WS2 (P6_3/mmc): finding the number of layers that gives the wanted ionisation energy

We want the ionisation energy of WS2 (P6_3/mmc) to be 5.553 eV, give or take 0.030 eV. The setting we change is the number of layers. Each run is a rev-vdW-DF2 calculation in VASP 6.6.1. Keep the available settings in mind. They are 1, 2, 3 and 4 layers, and nothing in between.

Our first setting is 3 layers. It gives 5.428 eV.
We are below the target, but one run gives no direction. The second run, at 1 layer, gives 5.906 eV.
The results at 1 layer and 3 layers fall on either side of the target. We try 2 layers, which lies between them, and get 5.552 eV.
Good, that is within the tolerance. No more runs are needed.